The aim is a volume per atom of 25.486 Å³ for InP (zinc blende), within 0.030 Å³, by changing the biaxial strain in the (001) plane. Each setting was calculated with Vashishta, using LAMMPS. One thing to be aware of is that the setting cannot be varied freely. Runs are possible at -0.75, 0, +0.75 and +1.5 % and at no other values.

I started at 0 %, which gives 25.262 Å³. The current result is too low, and stretching a crystal usually gives it more volume. Putting those two together, the next setting to try was +1.5 %. It gave 25.586 Å³.

Drawing a straight line through the last two results puts the target at roughly +1.04 %. The closest setting I could use is +0.75 %, and it gives 25.427 Å³. No setting hits the target. The results for +0.75 % and +1.5 %, which are neighbours in the range, bracket 25.486 Å³, but neither is within the tolerance. The closer of the two is +0.75 %, at 25.427 Å³. A straight line between them reaches 25.486 Å³ at about +1.03 %.